Which of 15 crystals that contain tin has an elastic constant C12 of 78.28 GPa, within 3.00 GPa? I calculate the elastic constant C12 with PET-MAD-S 1.6 in UPET, one candidate at a time.

The table below lists the volume per atom of each candidate, taken from earlier calculations.

```
candidate,volume per atom (Å³)
Si5Ge6Sn (P3m1),22.53
CdSnPbTe3 (P3m1),31.81
SiSnAs2 (I-42d),24.44
Si7Ge2Sn (R3m),21.97
CdSnTeS (P4/mmm),26.58
GeSnS2 (R-3m),22.28
Si4GeSn3C8 (R3m),12.67
CdSnTeSe (R3m),27.85
Ge2SnTe2Se (P3m1),28.28
GeSn5C2 (R3m),22.19
CuAgPdSn (F-43m),16.26
InSn3 (Fm-3m),26.56
Li2MgGe2Sn (R3m),21.10
GeSn5N8 (I-4),14.36
Li2MgSn (P6_3/mmc),21.60
```

For crystals that contain tin, a larger volume per atom has mostly gone with a lower elastic constant C12 in earlier results, and this guides my choice.

1. For Ge2SnTe2Se, the first candidate, I get an elastic constant C12 of 16.19 GPa.
2. I need a higher value, so I go to a crystal with a smaller volume per atom. For CuAgPdSn, with 16.26 Å³, I get 106.44 GPa.
3. I draw a straight line through the last two points and read off a volume per atom of about 20.01 Å³. Among those left, Li2MgGe2Sn (21.10 Å³) is nearest, and I get 25.67 GPa.

After three runs, I have not found the crystal I am looking for. The results so far and the rule that guided the search put its volume per atom between 16.26 Å³ and 21.10 Å³, but none of the candidates I have not yet tried falls in that range. The closest result was for CuAgPdSn, at 106.44 GPa.